The question here is which of 15 crystals that contain palladium has a mean nearest-neighbour distance of 2.894 Å to within 0.020 Å. We calculate the mean nearest-neighbour distance candidate by candidate with PBEsol, using SIESTA. Below, the candidates are listed together with their known mean atomic mass.

```json
[
  {"candidate": "NiPdPt2Si4 (Pm)", "mean atomic mass (u)": 83.5},
  {"candidate": "NiPdSn2 (Pmn2_1)", "mean atomic mass (u)": 100.6},
  {"candidate": "AuPd2Sn (P3m1)", "mean atomic mass (u)": 132.1},
  {"candidate": "LiCuPd (Imma)", "mean atomic mass (u)": 59.0},
  {"candidate": "CoPdSn2 (P-3m1)", "mean atomic mass (u)": 100.7},
  {"candidate": "AuPd3 (I4/mmm)", "mean atomic mass (u)": 129.1},
  {"candidate": "InCuPd (P3m1)", "mean atomic mass (u)": 94.9},
  {"candidate": "InNi3PdBi (P3m1)", "mean atomic mass (u)": 101.0},
  {"candidate": "Pd3PtGe4 (Pm)", "mean atomic mass (u)": 100.6},
  {"candidate": "Ba2NaLiPd2H6 (P-3m1)", "mean atomic mass (u)": 43.6},
  {"candidate": "Nb2Pd (P4/nmm)", "mean atomic mass (u)": 97.4},
  {"candidate": "CuPd3 (I4/mmm)", "mean atomic mass (u)": 95.7},
  {"candidate": "Au7Pd (Fm-3m)", "mean atomic mass (u)": 185.7},
  {"candidate": "ScAlPd2 (Heusler)", "mean atomic mass (u)": 71.2},
  {"candidate": "PdPtSi (P6_3/mmc)", "mean atomic mass (u)": 109.9}
]
```

We are guided by earlier results for crystals that contain palladium, in which a higher mean atomic mass mostly came with a larger mean nearest-neighbour distance.

We begin with InCuPd, whose mean nearest-neighbour distance comes out at 2.634 Å. Since the value is too low, the next candidate should have a higher mean atomic mass. We chose AuPd2Sn, with 132.1 u, and found 2.746 Å. Following a straight line through the previous two results, the target lies at a mean atomic mass of about 181.3 u. We therefore take Au7Pd, whose mean atomic mass of 185.7 u is closest among the rest, and obtain 2.880 Å. That result lies within the tolerance, which makes this crystal the one sought. The search took three runs in total.